Calculations with LDA in the unnamed code were used to find the pressure that brings the lattice parameter a of Mo2C (Pbcn) to 4.6804 Å within 0.0020 Å. Within this data set, the setting takes the values 0, 2.5, 5 and 7.5 GPa only.

Starting at 0 GPa, the calculation gives 4.6902 Å. The result is too high. The side of the next step is fixed by the fact that pressure usually shortens the lattice parameters, and the run at 5 GPa gave 4.6679 Å.

Drawing a straight line through the last two points places the target at about 2.2 GPa. The run at 2.5 GPa, the nearest available setting, gives 4.6795 Å. This is within the tolerance, and the search ends after three runs.